Calculations with PBEsol in VASP 6.6.1 are used to identify which of 14 crystals that contain aluminium reaches a formation energy of -2.1563 eV/atom, within 0.1000 eV/atom, by taking the candidates one at a time.

Earlier calculations give the volume per atom of each candidate, and these values are listed in the table below.

\begin{tabular}{lrr}
\hline
candidate & structure & volume per atom (Å³) \\
\hline
Cr6AlGa & Pm-3 & 11.7 \\
AlFeCo2 & Heusler & 11.1 \\
AlGa3O6 & Pm & 10.0 \\
VAlO3 & R32 & 9.2 \\
AlGaAg2O4 & P-6m2 & 11.4 \\
AlIn3Sb2P2 & Cm & 28.3 \\
Al3NiCu3 & Cm & 12.4 \\
Al6CoNiRu & P3m1 & 15.3 \\
KNb2AlO6 & I-42m & 11.6 \\
Al5Ga3C2O8 & P1 & 12.9 \\
Sc2AlGaO6 & R3 & 10.4 \\
ZnAl2Pt & P-3m1 & 17.3 \\
HfAl3 & Cu3Au type & 16.7 \\
AlAg4 & R-3m & 16.4 \\
\hline
\end{tabular}

Since earlier results for crystals that contain aluminium show that a larger volume per atom mostly goes with a higher formation energy, the volume per atom of each candidate serves as a guide in choosing which one to try.

We start with Al3NiCu3, for which the calculation gives -0.3124 eV/atom.

That result is too high, so a crystal with a smaller volume per atom comes next: VAlO3, whose volume per atom is 9.2 Å³. It gives -2.6927 eV/atom.

A linear estimate from the last two results places the target at a volume per atom of roughly 9.9 Å³. Among those left, AlGa3O6, with 10.0 Å³, is nearest, and its result is -2.1464 eV/atom.

This is within the tolerance around the target of -2.1563 eV/atom, so the crystal sought has been found.